The aim is to find, among 9 crystals that contain oxygen, one with a density of 6.171 g/cm³ (tolerance 0.100 g/cm³). Candidates are calculated one by one using PBEsol+D3(BJ) in VASP. Known values of mean atomic mass for all candidates:

\begin{tabular}{lr}
\hline
candidate & mean atomic mass (u) \\
\hline
HfO2 (fluorite) & 70.2 \\
Al2O3 (R-3c) & 20.4 \\
SiO2 (P4\_12\_12) & 20.0 \\
Fe2O3 (R-3c) & 31.9 \\
BaTiO3 (R3m) & 46.6 \\
CeO2 (fluorite) & 57.4 \\
SnO2 (rutile) & 50.2 \\
CuO (P4/nmm) & 39.8 \\
MnO2 (P-3m1) & 29.0 \\
\hline
\end{tabular}

Among crystals that contain oxygen, a higher mean atomic mass has mostly gone with a higher density in earlier results. The search used this as a guide. First candidate: SiO2, 2.463 g/cm³. As the result falls short of the target, the next candidate has a higher mean atomic mass. BaTiO3 (46.6 u) yields 6.196 g/cm³. The result for BaTiO3, 6.196 g/cm³, satisfies the target, and the search ends after two runs.